For SrEuTi2O6 (Fm-3m), the mean nearest-neighbour distance depends on pressure. Which value gives 2.0950 Å, within 0.0020 Å? PBEsol calculations in VASP 6.6.1 decide. Only a limited set of settings is available. It consists of 0, 3, 6, 9 and 12 GPa.

We start at 0 GPa. The result is 2.1044 Å.

We know that pressure usually brings the atoms closer together. The current value is too high. This points to 6 GPa as the next setting. The result is 2.0837 Å.

By a straight line through the last two points, the target lies at about 2.7 GPa. The run at 3 GPa, the nearest setting, gives 2.0938 Å.

This is within the tolerance. The search ends.

Here are the runs, in the order in which they were carried out.

| pressure (GPa) | mean nearest-neighbour distance (Å) |
|---|---|
| 0 | 2.1044 |
| 6 | 2.0837 |
| 3 | 2.0938 |